Among 8 crystals of space group Pmm2 that contain nitrogen, we are looking for one whose bulk modulus is 307.25 GPa, to within 9.00 GPa. Each candidate is calculated in turn with PBE in the unnamed plane-wave code. Earlier calculations provide the formation energy of every candidate, as listed here.

| candidate | formation energy (eV/atom) |
|---|---|
| WMoN2 | -0.2013 |
| AlGaSbN | -0.1231 |
| TaNb3N4 | -1.1071 |
| GaIn5N6 | 0.0578 |
| ScIn5N6 | -0.1542 |
| AlGaPN | -0.4642 |
| Y2Sc3In3N8 | -0.9566 |
| AlGaAsN | -0.3202 |

We can use what earlier results tell us about crystals of space group Pmm2 that contain nitrogen. In these, the ones with a higher formation energy mostly have a lower bulk modulus, and this steers the search.

Starting with AlGaAsN, we find a bulk modulus of 99.11 GPa. The result is below the target. We therefore move to a lower formation energy and try TaNb3N4 (-1.1071 eV/atom), which gives 318.56 GPa. From a straight line through the previous two results, the target should sit at a formation energy near -1.0665 eV/atom. The best match left is Y2Sc3In3N8, whose formation energy is -0.9566 eV/atom, and it gives 169.69 GPa. After three runs, we have to stop here. The results and the search rule point to a formation energy somewhere from -1.1071 eV/atom to -0.9566 eV/atom, and no candidate we have not yet tried lies in that window. The nearest we came was TaNb3N4's value of 318.56 GPa.